### A worked example: setting the volume per atom of TiMoS4 (P-6m2) through the biaxial strain in the (0001) plane

Here the aim is to adjust the biaxial strain in the (0001) plane until the volume per atom of TiMoS4 (P-6m2) comes within 0.090 Å³ of 18.154 Å³. Each run is a calculation with PBE+D3(BJ) in GPAW. The available settings are limited to -3, -1.5, 0, +1.5 and +3 %, and the answer must be sought among these.

We begin at −3 % and obtain 16.877 Å³. Our result is too low, and we use what is known to decide the next step. As stretching a crystal usually gives it more volume, the appropriate setting is −1.5 %. With it we obtain 17.316 Å³. Assuming a straight line through the two most recent points, we expect the target at about +1.4 %. The run at +1.5 %, the nearest available setting, gives 18.196 Å³. This is within the tolerance of the target, so the search ends here after three runs.